### Finding the pressure at which MgZnSe2 (R-3m) reaches a target lattice parameter a

At which pressure the lattice parameter a of MgZnSe2 (R-3m) comes to 3.757 Å, within 0.001 Å, is settled here by calculations with LDA in CP2K. Within this work, runs are possible at 0, 0.5, 1 and 1.5 GPa and at no other settings.

With 0 GPa as the first setting, the result is 3.780 Å. It is known that pressure usually shortens the lattice parameters. With the present value too high, the next run therefore uses 0.5 GPa, which yields 3.772 Å. Drawing a straight line through the last two results puts the target at about 1.44 GPa, so the next run is at 1.5 GPa, the nearest setting available. It gives 3.757 Å. The tolerance is satisfied at this point, which concludes the search.